The task is to find the pressure at which HgSnPb3S5 (I4mm) has a density of 7.290 g/cm³, to within 0.020 g/cm³. The calculations use vdW-DF-cx in SIESTA. Keep in mind that runs exist only for 0, 1, 2 and 4 GPa, so the answer must be one of these settings.

Run one is made at 1 GPa. It gives 7.412 g/cm³.

Because pressure raises the density, a result that is too high tells us which side to search on. The next run uses 0 GPa and gives 7.290 g/cm³.

This is close enough to 7.290 g/cm³ to stop, after two runs in total.